Which of 10 crystals of space group Cm that contain phosphorus has a volume per atom of 14.0 Å³, within 0.4 Å³? The volume per atom is calculated for one candidate at a time with PBE in VASP 6.6.1. The table below lists the known mean atomic mass of every candidate.

```
candidate  mean atomic mass (u)
Ga3As2P                    65.0
InP                        72.9
Ga4AsP3                    55.8
SiP5                       30.5
In3P2                      81.3
Ga3InP4                    56.0
Ga5As2P3                   59.1
Al2BP3                     26.3
GaP                        50.3
AlB3P4                     22.9
```

The choice of the next candidate follows a tendency seen in earlier results for crystals of space group Cm that contain phosphorus, where a higher mean atomic mass mostly goes with a larger volume per atom.

1. We start with SiP5, which gives 16.8 Å³.
2. The value exceeds the target, so we turn to a lower mean atomic mass and calculate AlB3P4 (22.9 u), which yields 13.8 Å³.

This crystal matches the target of 14.0 Å³ within the tolerance and is the one that was looked for.